A target change in volume per atom among point defects in crystals that contain arsenic

Among 9 point defects in crystals that contain arsenic, which one reaches a change in volume per atom of 0.9 %, within 0.1 %? We calculate the change in volume per atom with PBEsol in GPAW, candidate by candidate.

For each candidate, earlier calculations provide the distance to the site's neighbours. These values are collected below.

\begin{tabular}{lrrr}
\hline
candidate & crystal structure & defect & mean distance to neighbours (Å) \\
\hline
Al2AsP & R3m & Ge-doped, −1.2\% biaxial strain in the (0001) plane, cell of 28 atoms & 2.436 \\
LiAsSe2 & C2/m & P-doped, cell of 32 atoms & 2.352 \\
Al4SbAs3 & P-43m & Sn-doped, cell of 32 atoms & 2.590 \\
Al3InAs4 & I4/mmm & Cd-doped, cell of 32 atoms & 2.759 \\
Al2Ga2SbAs3 & P-4m2 & Si-doped, cell of 32 atoms & 2.451 \\
NaLiFe2As2 & P4mm & P-doped, cell of 24 atoms & 2.194 \\
Ga5SbAs4 & R3m & Al-doped, cell of 30 atoms & 2.479 \\
Al4GaAs5 & R3m & S-doped, cell of 30 atoms & 2.447 \\
Sr2Sc2As2C & P-6m2 & Ba-doped, cell of 28 atoms & 3.051 \\
\hline
\end{tabular}

Earlier results for point defects in crystals that contain arsenic show a trend. Those with a larger distance to the site's neighbours mostly have a larger change in volume per atom. We use this to guide the choice.

We calculate P-doped LiAsSe2 first. Its change in volume per atom is −0.5 %.

The last result is too low. So the next candidate has a larger distance to the site's neighbours: Cd-doped Al3InAs4, at 2.759 Å. It gives 0.9 %.

This is the crystal we wanted. No further candidates are needed.